**Searching among crystals of space group I-42m for a crystal with a chosen band gap**

The aim is to find which of 11 crystals of space group I-42m has a band gap of 2.972 eV, within 0.200 eV, calculating one candidate at a time with mBJ in VASP. Before these calculations, all structures were relaxed with r2SCAN.

Known values of mean atomic mass for the candidates are collected below.

```
candidate   mean atomic mass (u)
GaIn3S4                    67.80
In4AsP3                    78.39
NaLaZr2O6                  44.03
Rb3TaO8                    47.11
LaLuAl2O6                  46.38
ZnCu2GeSe4                 72.62
K3TaO8                     35.52
Na3TaO8                    31.49
LiLaTi2O6                  33.76
Mg2AlAgSe4                 62.42
Cs3TaO8                    58.97
```

For crystals of space group I-42m, earlier results indicate that band gap mostly falls where mean atomic mass is higher. The search uses this to pick candidates. The search begins with ZnCu2GeSe4, which gives 0.466 eV. Too low. Next is Rb3TaO8, whose mean atomic mass of 47.11 u is lower, with a result of 5.434 eV. Joining the last two results by a straight line gives a mean atomic mass of about 59.75 u. Cs3TaO8, with 58.97 u, is nearest among those left and yields 5.273 eV. Since the result is above the target, GaIn3S4 is chosen next for its higher mean atomic mass of 67.80 u. Its result is 0.690 eV. From the last two results, a straight line points to a mean atomic mass of about 63.40 u. Closest to that is Mg2AlAgSe4, with 62.42 u, which gives 2.865 eV. With this result the crystal that was looked for has been found.